Among 11 sulfur-doped crystals, which one reaches a substitution energy of 2.103 eV, within 0.100 eV? Calculations with PBEsol in the unnamed plane-wave code go through them one at a time. The table below shows each candidate's change in volume per atom, as found in earlier calculations.

```
candidate  crystal structure                     defect  change in volume (%)
Hf5Te4                  I4/m  S-doped, cell of 27 atoms                -1.496
SrN6                    Fddd  S-doped, cell of 42 atoms                 2.366
ZrO2                  Pca2_1  S-doped, cell of 24 atoms                 3.202
ZrInAgTe3                P-1  S-doped, cell of 36 atoms                -0.878
Ga5As3P2                 R3m  S-doped, cell of 40 atoms                 0.823
Ti4C3N                  R-3m  S-doped, cell of 32 atoms                 3.378
ZnSnP2                 I-42d  S-doped, cell of 32 atoms                 0.753
AlGa3P2N2                 Cm  S-doped, cell of 32 atoms                 3.917
CaNi4O8                 R-3m  S-doped, cell of 26 atoms                 1.073
Y2ScInN4                P4mm  S-doped, cell of 32 atoms                 2.763
CdSe               rock salt  S-doped, cell of 54 atoms                -0.443
```

For sulfur-doped crystals, earlier data suggest the change in volume per atom and the substitution energy mostly rise together: a larger change in volume per atom usually means a higher substitution energy. This steers the search.

1. The search opens with S-doped Hf5Te4, and the result is -0.945 eV.
2. Too low, so the next pick has a larger change in volume per atom. That is S-doped SrN6, at 2.366 %, and it comes out at 1.344 eV.
3. The last two results, taken on a straight line, suggest a change in volume per atom of roughly 3.647 %. Nearest to that among the rest is S-doped Ti4C3N (3.378 %), giving 2.159 eV.

This crystal meets the target, so the search is done.